This page tracks a search through 15 crystals of space group Cc that contain sulfur for a lattice parameter c of 7.947 Å within 0.060 Å, with each candidate calculated separately in VASP at the r2SCAN level.

For guidance, the table below gives the known mean atomic mass of each candidate.

| candidate | mean atomic mass (u) |
|---|---|
| AlGaS3 | 39 |
| AlAuSeS | 84 |
| AgHgPS3 | 73 |
| Cu2SnS3 | 57 |
| GaCuHg2Se3S | 100 |
| AlCuSeS | 50 |
| AlGaTeSeS | 67 |
| CdAgAsS3 | 65 |
| Cu2GeS3 | 49 |
| In2S3 | 65 |
| Ba2SO | 81 |
| Sb2TeSeS | 96 |
| MgZn2S3 | 42 |
| MgCd2TeS2 | 73 |
| AgHgBiS3 | 102 |

Among crystals of space group Cc that contain sulfur, a higher mean atomic mass has mostly gone together with a larger lattice parameter c in earlier results. We use this to choose the next candidate. Starting with AlCuSeS, the lattice parameter c is 6.580 Å. Because the result is too low, we choose Sb2TeSeS next, whose mean atomic mass of 96 u is higher. Its value is 7.967 Å. That matches the target of 7.947 Å closely enough, and this crystal is the one the search was after.